For Ti2PdPtSi4 (Pm), the pressure is varied until the change in volume per atom comes to -5.347 % within 0.200 %, with each run calculated by MACE-MPA-0 in MACE. We can run the calculations at 2.5, 5, 7.5 and 10 GPa, and at no other settings.

A first run at 10 GPa comes out at -6.007 %. Too low at the extreme setting means the remaining settings are all on one side. The next run uses 5 GPa and returns -3.459 %. The results at 5 GPa and 10 GPa lie on either side of the target. A run at 7.5 GPa, between them, gives -4.812 %. Neither 7.5 GPa nor 10 GPa is close enough, although these neighbouring settings give results on either side of -5.347 %. Of the two, 7.5 GPa is closer, at -4.812 %. A linear estimate between them reaches the target at roughly 8.6 GPa.